Here the task is to find the share of Te replaced by Se that brings the formation energy of Mg2Cd2HgTe5 (C2) to −0.6829 eV/atom, with a tolerance of 0.0100 eV/atom. The runs are done with PBEsol in the unnamed plane-wave code. For this question I work with the settings 0, 40, 60, 80 and 100 % only, because those are the ones at which a run can be done.

I begin at 0 %, which gives −0.5059 eV/atom. My first run used a setting at one end of the range, and the value came out too high. That leaves settings on one side only, so I try 40 % next, which gives −0.5824 eV/atom. From a straight line through the two latest points I estimate about 93 %. So I run at 100 %, the nearest setting available, and find −0.7484 eV/atom. The linear estimate from the last two runs is about 76 %. The nearest setting I can use is 80 %, and there I obtain −0.6862 eV/atom. This is near enough to −0.6829 eV/atom, and the search is finished.